The question addressed here is which of 14 crystals of space group P3m1 has an elastic constant C12 of 56.21 GPa, within 2.00 GPa. The elastic constant C12 is calculated with PBEsol in GPAW 26.7.0 for one candidate at a time.

As a starting point, the table below collects the mean nearest-neighbour distance of each candidate, as obtained in earlier calculations.

<table>
<tr><th>candidate</th><th>mean nearest-neighbour distance (Å)</th></tr>
<tr><td>Ge7C</td><td>2.29</td></tr>
<tr><td>BaHfS3</td><td>2.65</td></tr>
<tr><td>CaZnSe2</td><td>2.53</td></tr>
<tr><td>Zn3CdS4</td><td>2.34</td></tr>
<tr><td>Al4Sb2AsP</td><td>2.50</td></tr>
<tr><td>CdSn2Se2S</td><td>2.85</td></tr>
<tr><td>K2Sn2TeC</td><td>2.81</td></tr>
<tr><td>LaLuO3</td><td>2.27</td></tr>
<tr><td>MgZnHgTe3</td><td>2.72</td></tr>
<tr><td>AlIn2AsP2</td><td>2.47</td></tr>
<tr><td>MgZnSe2</td><td>2.47</td></tr>
<tr><td>Si2PbC3</td><td>1.93</td></tr>
<tr><td>Mg4TeSe3</td><td>2.59</td></tr>
<tr><td>Sc2CS</td><td>2.19</td></tr>
</table>

Previous results for crystals of space group P3m1 suggest an opposing trend: where the mean nearest-neighbour distance is larger, the elastic constant C12 is mostly lower, and the search draws on this. The search begins with LaLuO3, whose elastic constant C12 comes out as 153.79 GPa. The result lies above the target, so the next candidate should have a larger mean nearest-neighbour distance. This is CdSn2Se2S, whose mean nearest-neighbour distance is 2.85 Å, and it yields 45.98 GPa. The last two results, joined by a straight line, point to a mean nearest-neighbour distance of about 2.79 Å. The search therefore continues with K2Sn2TeC, whose mean nearest-neighbour distance of 2.81 Å is the closest among those left, and obtains 18.89 GPa. This result for K2Sn2TeC departs from the expected trend and moves away from the target, a sign that other factors besides the mean nearest-neighbour distance play a part. The search is therefore continued. With the value too low, the next choice is CaZnSe2, which has a smaller mean nearest-neighbour distance of 2.53 Å and gives 32.18 GPa. The result is too low, so a candidate with a smaller mean nearest-neighbour distance is needed, and Zn3CdS4, at 2.34 Å, gives 55.06 GPa. It follows that this is the crystal being looked for, found after five runs.